An electron affinity of 4.74 eV, within 0.09 eV, is sought among 10 films that contain phosphorus. The electron affinity of each candidate is obtained separately from an rSCAN calculation in VASP. Structural relaxation was done separately, with r2SCAN, prior to the calculations reported here.

The table below lists the band gap for each candidate, taken from earlier calculations.

\begin{tabular}{lrrr}
\hline
candidate & crystal structure & film & band gap (eV) \\
\hline
Al2PN(100) & P-4m2 & 16.0 Å & 1.0 \\
Al4As3P(010) & Cm & 9.9 Å & 2.0 \\
In3SbP2(010) & Imm2 & 19.3 Å & 0.6 \\
AlB3P2N2(010) & Cm & 7.6 Å & 1.0 \\
B2PN(11-20) & R3m & 7.2 Å & 0.5 \\
Ga5As3P2(100) & Imm2 & 7.9 Å & 1.4 \\
GaInP2(11-20) & R3m & 6.0 Å & 0.8 \\
SrCaPCl(110) & P4/mmm & 12.1 Å & 1.0 \\
Al3AsPN(11-20) & P3m1 & 7.3 Å & 1.7 \\
Sr3P4(010) & Fdd2 & 8.6 Å & 1.2 \\
\hline
\end{tabular}

The choice is guided by earlier results for films that contain phosphorus, in which the electron affinity mostly falls as the band gap rises.

Starting with Al3AsPN(11-20), the calculation gives 3.89 eV. To bring the result up, a crystal with a smaller band gap is needed, and Sr3P4(010), with a band gap of 1.2 eV, gives 2.08 eV. For Sr3P4(010) the result departed from the target against expectation, showing that the band gap is only part of the picture. The search carries on from here. As the result is too low, the search moves to a smaller band gap and takes B2PN(11-20) (0.5 eV), which comes out at 4.73 eV. This result lies within the tolerance, and the crystal is the one sought.